# Tuning the lattice parameter a of Ge3C (Cm) by share of Ge replaced by Al

For Ge3C (Cm), the question was at which share of Ge replaced by Al its lattice parameter a would equal 12.012 Å, to within 0.005 Å. Runs with r2SCAN in the unnamed code were made to answer it. Only the settings 0, 3.7, 5.56 and 11.11 % were available for the runs.

The first value obtained, at 5.56 %, was 12.023 Å.

The value was too high. Since one run alone did not show which way to go, a second run followed at 3.7 %, giving 12.010 Å. The result lay within the tolerance of the target, so the search for 12.012 Å was complete after two runs.